We look for the shear strain between [001] and [110] at which BaSrTi2O6 (Fm-3m) has a band gap of 1.662 eV. A difference of 0.004 eV is allowed. The runs use PBE in VASP. Only a fixed set of settings can be used. These are 0, +1.12, +2.25 and +3.38 %.

Our first calculation is at +2.25 %. It yields 1.692 eV. This is too high. One run does not show which way to go, so we try +1.12 %. It gives 1.722 eV. Fit a straight line to the last two points. It predicts the target at about +3.4 %. So we try +3.38 %, which gives 1.661 eV. The value matches 1.662 eV within the tolerance, and no further run is needed.